Our task is to find the strain along [001] under uniaxial stress that brings the volume per atom of Si3Ge (Fmm2) to 21.88 Å³, within 0.01 Å³. Each trial is a calculation with PBEsol, run in GPAW 26.7.0. The available settings are limited to -1.5, -1, -0.5 and 0 %. Other settings cannot be computed.

We start at 0 %. The result is 21.95 Å³. Here the result is too high. Since stretching a crystal usually gives it more volume, we can tell where to look rather than guess. The next run uses −1 %, and it yields 21.87 Å³. That is close enough to 21.88 Å³, and we can stop here. The runs can also be interpolated. This gives about −0.875 % as the setting for exactly 21.88 Å³.